Using MACE-MPA-0 in MACE, we searched for the share of Ge replaced by Sn at which the volume per atom of Ge (diamond) equalled 32.18 Å³ within 0.60 Å³. Calculations were limited to the settings 0, 25, 50, 75 and 100 %.

At 100 %, the first calculation gave 35.80 Å³. With the first run at the end of the available range and its result too high, every remaining candidate lay on one side. We took 50 % next and obtained 28.48 Å³. Drawing a straight line through the last two results, we estimated the target at about 75 %. We ran at 75 %, the nearest available setting, and obtained 32.32 Å³. The result was close enough to 32.18 Å³, within the tolerance, and the search stopped here.